# Screening crystals with the rock-salt structure that contain nitrogen for a target density

Among 12 crystals with the rock-salt structure that contain nitrogen, we look for a density of 7.3 g/cm³, allowing 0.2 g/cm³. Candidates are calculated one after another with LAK in VASP. The table below gives the known mean atomic mass of every candidate.

```
candidate  mean atomic mass (u)
GdN                        85.6
TaN                        97.5
CeN                        77.1
InN                        64.4
ScN                        29.5
NbN                        53.5
TiN                        30.9
AlN                        20.5
VN                         32.5
ZrN                        52.6
LaN                        76.5
YN                         51.5
```

We are guided by a trend from earlier results for crystals with the rock-salt structure that contain nitrogen: a higher mean atomic mass mostly comes with a higher density.

The first result, for GdN, is 9.0 g/cm³. The value is above the target. The next candidate should have a lower mean atomic mass. LaN has 76.5 u, and it gives 6.6 g/cm³. The last two results point, on a straight line, to a mean atomic mass of about 79.2 u. The nearest remaining crystal is CeN, with 77.1 u, giving 7.7 g/cm³. No crystal matching the target of 7.3 g/cm³ was found. Following the search rule, the results point to a mean atomic mass between 76.5 u and 77.1 u, yet no untried candidate lies in that interval. The closest result was for CeN, at 7.7 g/cm³.